Search over pressure for a set density of C (diamond)

The density of C (diamond) should come to 3.604 g/cm³ (tolerance 0.005 g/cm³). The pressure is varied, and each setting is calculated with PET-OMAD-S in UPET. Runs can be done only at 0, 3, 6, 9 and 12 GPa.

Beginning with 0 GPa, the value comes out at 3.553 g/cm³.

So far the value is too low. Known from physics: pressure raises the density. Next run uses 6 GPa and gives 3.603 g/cm³. This meets the target of 3.604 g/cm³. Search ends.